## Searching crystals that contain carbon for a wanted density

I am looking for a crystal among 10 crystals that contain carbon whose density is 3.47 g/cm³, within 0.40 g/cm³. Each candidate is calculated in turn with HSE06 in the unnamed plane-wave code.

Each candidate's mean atomic mass is already available and appears in the table below.

```
candidate            mean atomic mass (u)
Ta3Mo3C5N (P2)                      75.40
V2C (CdI2 type)                     37.96
SiC (wurtzite)                      20.05
SrC2 (C2/m)                         37.21
Ta2WCN2 (Pm)                        97.63
Ta3Mo3C4N2 (P2)                     75.56
Ti7NbC4 (R3m)                       39.67
Hg2C (antifluorite)                137.73
Ge3Pb2C (P3m1)                     107.38
Ti2GeC (P6_3/mmc)                   45.09
```

For crystals that contain carbon, earlier results suggest that a higher mean atomic mass mostly goes with a higher density, and the choice of candidates follows this. The first candidate is Ta3Mo3C5N, and its density comes out as 11.76 g/cm³. Too high, so I pick SiC, whose mean atomic mass is lower at 20.05 u. Its result is 3.24 g/cm³. The search is complete after two runs, since this crystal is the one that was looked for.